Among 11 crystals of four elements, a crystal with a volume per atom of 21.405 Å³, to within 0.800 Å³, was sought. Candidates were calculated one after another with PBE, using SIESTA. The candidates are listed below together with their mean atomic mass, which was known in advance.

| candidate | mean atomic mass (u) |
|---|---|
| Ag2PdPbO4 (I-4m2) | 74.17 |
| ZrNbPb2O6 (P4/mmm) | 69.45 |
| ScZnGaO4 (R3m) | 34.87 |
| VSiSnC (P3m1) | 52.44 |
| TiTaVSi6 (P2) | 49.81 |
| Lu2Co5RuB4 (Cmmm) | 65.74 |
| YAl2BSb4 (P3m1) | 80.09 |
| Ga2B3SbN6 (P3m1) | 31.47 |
| AlInBN3 (P2_1) | 32.44 |
| NaSr2CBr (P4mm) | 58.03 |
| TaNbAg2O6 (P4/m) | 58.56 |

Earlier work on crystals of four elements had shown a general tendency for a higher mean atomic mass to accompany a larger volume per atom, and the search followed this tendency. The search began with ScZnGaO4, which gave a volume per atom of 11.731 Å³. Being too low, the result led to the choice of NaSr2CBr, a crystal with a higher mean atomic mass of 58.03 u, which yielded 30.747 Å³. A straight line through the last two results put the target at a mean atomic mass of about 46.65 u. Of the candidates left, TiTaVSi6 came nearest, at 49.81 u, and it gave 13.944 Å³. By a linear estimate from the two latest results, the target corresponds to a mean atomic mass of about 53.46 u. The closest remaining candidate, VSiSnC at 52.44 u, yielded 18.302 Å³. After four runs, the search was closed without a result. The rule that guided it, applied to the values already obtained, called for a mean atomic mass between 52.44 u and 58.03 u. No candidate that remained untried fell within these bounds, and the nearest value found was 18.302 Å³, for VSiSnC.